### Finding the biaxial strain in the (010) plane that sets the mean nearest-neighbour distance of GaIn5As6 (Pm)

We ask at which biaxial strain in the (010) plane the mean nearest-neighbour distance of GaIn5As6 (Pm) reaches 2.5708 Å, within 0.0020 Å. PET-OMAD-S calculations in UPET answer this. Calculations are available only at -1.5, -0.75, 0, +0.75 and +1.5 %.

A first run at 0 % yields 2.5758 Å. The value so far is too high. Since stretching a crystal usually moves its atoms apart, the next run uses −0.75 %. It gives 2.5665 Å. Results for −0.75 % and 0 % enclose the target of 2.5708 Å. These settings are neighbours, and both miss the tolerance. The best result is 2.5665 Å, for −0.75 %. Interpolating linearly gives an estimate of about −0.40 %.